This section looks for a density of 4.2 g/cm³, to within 0.2 g/cm³, among 12 crystals of space group P6/mmm that contain aluminium. The density of each candidate is computed separately with PBEsol in VASP.

The table below gives the known mean atomic mass of every candidate.

```
candidate   mean atomic mass (u)
EuAl3Ru2                    72.5
ScAl2                       33.0
KAl9Co2                     33.3
Hf3AlB8                     54.1
SrEuAl6Ru4                  67.1
SmAl3Co2                    58.2
VAl2                        35.0
AlFe2                       46.2
NbAl2                       49.0
TaAl2                       78.3
Sc2Zr2Al3                   50.5
Mg2AlB6                     15.6
```

For crystals of space group P6/mmm that contain aluminium, earlier results indicate that the density is mostly higher where the mean atomic mass is higher. The choice of candidates follows this. For the first candidate, NbAl2, the density comes out as 5.1 g/cm³. Being above the target, this calls for a lower mean atomic mass. AlFe2, at 46.2 u, gives 6.5 g/cm³. AlFe2 does not follow the expected trend: its result moved away from the target. Other factors besides the mean atomic mass matter, and further candidates are calculated. Being above the target, this calls for a lower mean atomic mass. ScAl2, at 33.0 u, gives 3.0 g/cm³. A linear estimate from the last two results places the target near a mean atomic mass of 37.5 u. The closest remaining candidate is VAl2, at 35.0 u, with 4.0 g/cm³. This crystal satisfies the tolerance and is the one looked for, and the search concludes after four runs.